We search for the pressure that brings the minimum direct gap of BeSe (zinc blende) to 5.406 eV, allowing 0.030 eV, using r2SCAN in VASP. We can run the calculation at 0, 4, 8 and 12 GPa, but not at any other setting.

The search begins at 12 GPa, which gives 5.532 eV. Run one was made at the edge of the available settings. Its value was too high, which leaves settings on one side only. Setting 8 GPa comes next and gives 5.524 eV. Right direction, not far enough: we move on to 0 GPa and obtain 5.020 eV.

The target lies between the results at 0 GPa and 8 GPa, so we run at 4 GPa, which lies between them. It gives 5.388 eV. This is within the tolerance, so the search stops here. An interpolation between the runs puts the exact value of 5.406 eV at about 4.53 GPa.